Among 8 crystals of space group I4_1md, the one with a minimum optical phonon frequency of 171.82 cm⁻¹ is to be found, to within 5.00 cm⁻¹. The candidates are calculated one at a time in VASP with PBEsol.

Earlier calculations have provided the volume per atom of all candidates. They are collected in the following table.

\begin{tabular}{lr}
\hline
candidate & volume per atom (Å³) \\
\hline
SiCO4 & 9.5 \\
In2Se3 & 33.5 \\
Al2Se3 & 27.2 \\
SrPdTe & 26.3 \\
MoP & 14.2 \\
BaAlGe & 27.1 \\
Ba2S3 & 27.6 \\
Ga2Se3 & 27.5 \\
\hline
\end{tabular}

The choice of candidates can be guided by earlier results for crystals of space group I4_1md. In those, the minimum optical phonon frequency was mostly lower when the volume per atom was larger.

First, Ba2S3 is calculated, and a value of 31.74 cm⁻¹ is found. The value is too low. The next candidate is therefore SiCO4, whose volume per atom of 9.5 Å³ is smaller, and 173.03 cm⁻¹ is found for it. With this crystal the target is reached, so no further candidates need to be calculated.